Target: a minimum direct gap of 3.640 eV within 0.060 eV, among 9 crystals that contain lanthanum. Each candidate is calculated in turn with LDA in VASP.

Earlier calculations provide the formation energy of every candidate, listed below.

```
candidate           formation energy (eV/atom)
LaYO3 (P-6m2)                            -3.62
LaYAl2O6 (R32)                           -3.77
LaScAlBiO6 (R3)                          -3.22
LaNbSiGeO8 (I-4m2)                       -2.92
La2O3 (P-3m1)                            -3.80
Ba2LaTaO6 (C2/m)                         -3.50
LaLuSc2O6 (P-3m1)                        -3.84
La2LuAlO6 (R-3)                          -3.77
La2LuNbO7 (Ama2)                         -3.72
```

Earlier results for crystals that contain lanthanum show that a higher formation energy mostly goes with a smaller minimum direct gap. This guides the choice among the candidates.

1. The first candidate is LaYAl2O6, with a minimum direct gap of 4.536 eV.
2. Too high, hence a higher formation energy. Ba2LaTaO6, at -3.50 eV/atom, gives 3.648 eV.

With the result inside the tolerance of the target, this crystal is the one sought. The search took two runs.